The question is which of 9 crystals of space group Cm reaches a minimum direct gap of 2.4 eV, with a tolerance of 0.1 eV. Candidates are calculated individually with PBEsol in FLEUR. Geometries come from a prior relaxation with r2SCAN. The candidates and their known mean atomic mass are as follows.

| candidate | mean atomic mass (u) |
|---|---|
| In4AsP3 | 78.4 |
| Ge2BiSbTe5 | 123.8 |
| CaMg3Se4 | 53.6 |
| Cd4TeSeS2 | 90.0 |
| ScAlIn2N4 | 44.7 |
| AlGaIn4N6 | 53.3 |
| MgZn2CdTe4 | 97.2 |
| SiC | 20.0 |
| Al3InN4 | 31.5 |

The candidates are crystals of space group Cm. For such crystals of space group Cm, earlier results link a higher mean atomic mass with a smaller minimum direct gap in most cases. The choice relies on this link. For the first candidate, Ge2BiSbTe5, the minimum direct gap comes out as 0.3 eV. Below target. Next is ScAlIn2N4, chosen for its lower mean atomic mass (44.7 u), with the result 1.8 eV. The value falls short of the target, so the search moves to a lower mean atomic mass. SiC, at 20.0 u, gives 2.4 eV. This is within the tolerance. The search ends after three runs with this crystal.